Matching a target surface energy within films that contain oxygen

The task is to find, among 10 films that contain oxygen, one with a surface energy of 1.320 J/m² to within 0.030 J/m². I run PBE+D3 in SIESTA for one candidate after another.

From earlier calculations I already have the mean nearest-neighbour distance for every candidate:

| candidate | crystal structure | film | mean nearest-neighbour distance (Å) |
|---|---|---|---|
| InCuO2(10-10) | R-3m | 5.7 Å | 1.894 |
| SnSiO4(010) | Cmmm | 12.9 Å | 1.871 |
| LaSbO4(001) | Pbcn | 7.7 Å | 2.056 |
| MgO(001) | rock salt | 16.8 Å | 2.115 |
| CdO(110) | zinc blende | 5.4 Å | 2.148 |
| GeO2(0001) | P3_221 | 5.7 Å | 1.734 |
| ZnO(10-10) | wurtzite | 8.4 Å | 1.933 |
| SiGeO4(100) | Cmmm | 9.2 Å | 1.793 |
| SiO2(0001) | P3_121 | 9.1 Å | 1.612 |
| La2O3(0001) | P-3m1 | 6.2 Å | 2.436 |

In earlier results for films that contain oxygen, the surface energy mostly went down when the mean nearest-neighbour distance went up. This guides the search. The search begins with SnSiO4(010). Its surface energy is 1.379 J/m². Above the target. A crystal with a larger mean nearest-neighbour distance comes next, InCuO2(10-10) with 1.894 Å, giving 1.530 J/m². With InCuO2(10-10) the result went the wrong way, which shows that the mean nearest-neighbour distance is not the only factor. I carry on. Since the last result was too high, a candidate with a larger mean nearest-neighbour distance was taken. For LaSbO4(001) (2.056 Å), 1.317 J/m² was obtained. That matches the target of 1.320 J/m² within the tolerance, and I stop after three runs.